### Finding the thickness of a film with (11-20) faces that gives MgS2 (R-3m) a chosen minimum direct gap

Here we want to know what thickness of a film with (11-20) faces brings the minimum direct gap of MgS2 (R-3m) to 2.0 eV, within a tolerance of 0.1 eV. Each step is a calculation with PBEsol using VASP 6.6.1. Before you choose, check which settings are available. The calculations exist only for 3.9, 5.9, 7.9 and 9.8 Å.

To begin, a run at 7.9 Å yields 1.3 eV. Since the result is too low and a single run cannot show the direction, we try 3.9 Å next, which gives 2.0 eV. That is within the tolerance of the target, so the search is finished.